## Screening crystals of space group Pm-3n for a target density of states near the Fermi level

The question is which of 10 crystals of space group Pm-3n has a density of states near the Fermi level of 1.15 states/eV per atom, within 0.04 states/eV per atom. The density of states near the Fermi level is calculated for one candidate at a time with MS2 in VASP 6.6.1.

The table below lists the mean atomic mass, already known, for each candidate.

| candidate | mean atomic mass (u) |
|---|---|
| V3Ga | 55.6 |
| Nb3Ga | 87.1 |
| V3Ge | 56.4 |
| V3Sn | 67.9 |
| V3Pb | 90.0 |
| Ta3Pd | 162.3 |
| Ta3Ga | 153.1 |
| Ta3Ir | 183.8 |
| Ta3Pt | 184.5 |
| Ta3Rh | 161.4 |

Earlier results for crystals of space group Pm-3n show that those with a higher mean atomic mass mostly have a lower density of states near the Fermi level, and this guides the choice. The search opens with Ta3Ga, which gives 1.38 states/eV per atom. Since the result is above the target, the next candidate has a higher mean atomic mass. The choice is Ta3Pt (184.5 u), which gives 1.16 states/eV per atom. Here the search stops, since this crystal meets the target within the tolerance.